Target: a minimum direct gap of 0.778 eV for Zn6Hg2SeS7 (P3m1), with a tolerance of 0.007 eV. We vary the biaxial strain in the (11-20) plane and calculate each case with PBE in VASP 6.6.1. The settings we can actually compute are -2, -1, 0, +1 and +2 %, and no others.

We start at +1 % and get 0.664 eV.
The value falls short, but one run gives no direction. At -1 % we get 0.776 eV.
That lands within the tolerance around the target 0.778 eV, and we stop.